The question is which of 15 crystals that contain antimony reaches a mean nearest-neighbour distance of 2.0770 Å, with a tolerance of 0.0300 Å. PBEsol calculations in the unnamed code test one candidate at a time. The mean atomic mass of each candidate is already known:

```
candidate     structure  mean atomic mass (u)
LiSbSe2            R-3m                    72
GaAg6Sb            Pmm2                   105
InAlSb2            P3m1                    96
AlGa2Sb2As         P3m1                    81
In3SbTe2           Immm                   120
Sr2NbSbO6          Pmm2                    49
Nb5SbO6          I4/mmm                    57
Ga3Sb2As          I-4m2                    88
B4Sb3As            Amm2                    60
Cu4BiSb3S8           Pm                    68
Cs2NbW2SbO12       C2/m                    58
Al2InSb2As           Cm                    81
AlGa2In3Sb6        C222                   103
CuSnSb           Pmn2_1                   101
Au2GeSbP           Amm2                   124
```

For crystals that contain antimony, earlier results show that the mean nearest-neighbour distance is mostly larger when the mean atomic mass is higher, so the next candidate is chosen with that in mind.

The first calculation, for LiSbSe2, gives 2.7978 Å. Too high, so the search moves to a lower mean atomic mass. Sr2NbSbO6, at 49 u, gives 2.0399 Å. Linear estimate from the last two results: a mean atomic mass of about 50 u. The closest remaining candidate is Nb5SbO6, at 57 u, giving 2.0805 Å. This crystal is the one that was looked for, so the search ends here.